Finding the strain along [11-20] under uniaxial stress that gives CoNiPt (P3m1) the density we want

We run VASP with PBEsol on CoNiPt (P3m1) and change the strain along [11-20] under uniaxial stress until the density lands on 14.138 g/cm³, within 0.007 g/cm³. The settings we can actually compute are -0.75, 0, +0.75 and +1.5 %, and that is the full list.

We start at 0 % and get 14.094 g/cm³. Right now we are too low. Here the physics helps: stretching a crystal usually lowers its density. That points us to −0.75 %, which gives 14.140 g/cm³. This one lands close enough to 14.138 g/cm³, inside the tolerance, and the search ends. We can interpolate between the runs to find where exactly 14.138 g/cm³ falls: at about −0.717 %.